Calculations with MACE-MPA-0 in MACE 0.3.16, carried out for one candidate at a time, are used to find which of 13 crystals of three elements has a maximum zone-centre phonon frequency without LO shift of 310.3 cm⁻¹ within 20.0 cm⁻¹. Each candidate's volume per atom has been determined in earlier calculations. The values are as follows.

| candidate | volume per atom (Å³) |
|---|---|
| Fe2CoPt (Cmmm) | 12.985 |
| TaAlCu (Cmmm) | 14.958 |
| ZrTa5N6 (C2/m) | 11.329 |
| Ga2Cu3Ag3 (P-6m2) | 15.252 |
| SiGe4Sn (P2_1) | 24.598 |
| SiGe3Sn6 (R3m) | 30.078 |
| Ca4ZnO5 (I4/m) | 13.301 |
| ZrSnO4 (Cmmm) | 13.045 |
| MgZrN2 (R-3m) | 11.668 |
| ZrNi6Si6 (P6/mmm) | 12.235 |
| TiV2C2 (R-3m) | 10.660 |
| VMoAs2 (P-3m1) | 15.642 |
| HfTi2C3 (I4/mmm) | 11.125 |

Earlier results for crystals of three elements show that those with a larger volume per atom mostly have a lower maximum zone-centre phonon frequency without LO shift. This trend guides the choice of candidates. SiGe3Sn6 is taken first and gives 283.7 cm⁻¹. This is too low, so a crystal with a smaller volume per atom is taken next: SiGe4Sn, whose volume per atom is 24.598 Å³. It gives 316.4 cm⁻¹. This crystal is therefore the one sought, and the search ends.